# Finding the pressure at which In3Ni2Au (Cccm) has the desired lattice parameter c

Calculations with PBE, run in SIESTA, are used to find the pressure that gives In3Ni2Au (Cccm) a lattice parameter c of 8.98 Å within 0.01 Å. Runs can be carried out at the following settings only: 0, 2.5, 5 and 7.5 GPa.

At 0 GPa, the first calculation yields 9.15 Å.

As pressure usually shortens the lattice parameters, and the present result is too high, the setting 5 GPa lies on the appropriate side. Its run gives 8.98 Å. Since this is within the tolerance, the search is closed, having taken two runs in total.